At what biaxial strain in its plane is the minimum direct gap of BiSbS3 (single layer) equal to 1.98 eV, within 0.01 eV? We settle this with GLLB-SC calculations in GPAW. The crystal structures had been relaxed beforehand, using PBEsol. Calculations can be done at 0, +0.8, +1.6 and +2.4 % and at no other settings.

A first run at +0.8 % comes out at 1.96 eV.

This lies below the target. To see which way the value moves, we run at 0 % as well and get 1.98 eV.

That is within the tolerance, so the search ends here after two runs.